## Selecting from crystals that contain zirconium by transverse speed of sound

Which of 10 crystals that contain zirconium has a transverse speed of sound of 1.920 km/s, within 0.070 km/s? The transverse speed of sound is calculated with PET-OMAD-S in UPET, one candidate at a time. Known mean atomic masses of the candidates:

```
candidate     structure  mean atomic mass (u)
Zr2TaNbN4            Cm                  64.0
Zr6CN5             C2/m                  52.4
Zr3HfGa2           Fmm2                  98.6
ZrTiSiGe             Pm                  60.0
ZrAlAu     half-Heusler                 105.1
ZrHf3N4            C2/c                  85.3
ZrNi               Cmcm                  75.0
ZrHfV2Re2          Pmma                 124.0
ZrBe               C2/m                  50.1
ZrTa6C7            Immm                  90.1
```

Earlier results for crystals that contain zirconium show that those with a higher mean atomic mass mostly have a lower transverse speed of sound. This guides the choice here.

Zr3HfGa2 is run first and yields 2.489 km/s.

Above the target. A higher mean atomic mass is tried with ZrHfV2Re2 (124.0 u), which gives 1.897 km/s.

This is the crystal the search was for, and no further candidate is checked.